Which of the 12 crystals that contain tantalum reaches a Young's modulus of 148.74 GPa, within 10.00 GPa? The candidates are calculated in turn with PET-OMAD-S, using UPET. The following table gives the formation energy of the candidates, as obtained in earlier calculations.

```json
[
  {"candidate": "ScTi6Ta (P-6m2)", "formation energy (eV/atom)": 0.06},
  {"candidate": "Ta2VN3 (P-6)", "formation energy (eV/atom)": -1.22},
  {"candidate": "Ta2NbN3 (Imm2)", "formation energy (eV/atom)": -1.36},
  {"candidate": "TiTaVC2 (R3m)", "formation energy (eV/atom)": -0.66},
  {"candidate": "TaRuW2 (F-43m)", "formation energy (eV/atom)": -0.05},
  {"candidate": "TiTa2Nb2C5 (Cm)", "formation energy (eV/atom)": -0.75},
  {"candidate": "Zr2TiTaSi8 (Amm2)", "formation energy (eV/atom)": -0.65},
  {"candidate": "TiTaVAl5 (P4/mmm)", "formation energy (eV/atom)": -0.29},
  {"candidate": "TaCuTe3 (Amm2)", "formation energy (eV/atom)": 0.08},
  {"candidate": "Ta5Mo (Cmmm)", "formation energy (eV/atom)": -0.06},
  {"candidate": "TaNbAs2 (Cm)", "formation energy (eV/atom)": -0.43},
  {"candidate": "TaNbMo2 (P4/mmm)", "formation energy (eV/atom)": -0.14}
]
```

For crystals that contain tantalum, earlier results indicate that a higher formation energy mostly goes with a lower Young's modulus, and the choice of candidates is guided by this.

We begin with Ta5Mo, which gives 121.32 GPa. The value is below the target, which points to a lower formation energy. Accordingly, TaNbMo2 (formation energy -0.14 eV/atom) is calculated and gives 151.36 GPa. The result falls within the tolerance, and the search among the crystals stops here after two runs.